This search goes through 9 films with (100) faces to find one with a work function of 4.67 eV within 0.03 eV. Candidates are calculated one by one using PBEsol in GPAW.

Earlier calculations give the mean nearest-neighbour distance for each of the candidates, as listed below.

```
candidate,crystal structure,film,mean nearest-neighbour distance (Å)
WP2(100),C2/m,3.7 Å,2.4221
W2MoSi6(100),C2/m,7.8 Å,2.5386
WMo(100),Cmmm,7.9 Å,2.6409
PdPtGe2(100),Pmn2_1,7.3 Å,2.4629
TiMn2Sn(100),Ama2,6.6 Å,2.4866
TaMoSi2Ge2(100),C2/m,16.3 Å,2.6286
CaZn2Ge2(100),P4/nmm,4.2 Å,2.6280
Hf4CuAg(100),C2/m,5.7 Å,2.7752
VZn2BAs4(100),I-4,13.4 Å,2.2140
```

Earlier results for films with (100) faces show that those with a larger mean nearest-neighbour distance mostly have a smaller work function. We use this to guide the choice.

The search begins with W2MoSi6(100). Its work function is 4.53 eV.

That is too low, so we move to a crystal with a smaller mean nearest-neighbour distance: PdPtGe2(100), at 2.4629 Å. It gives 4.69 eV.

That matches the target within the tolerance, and the search ends with this crystal.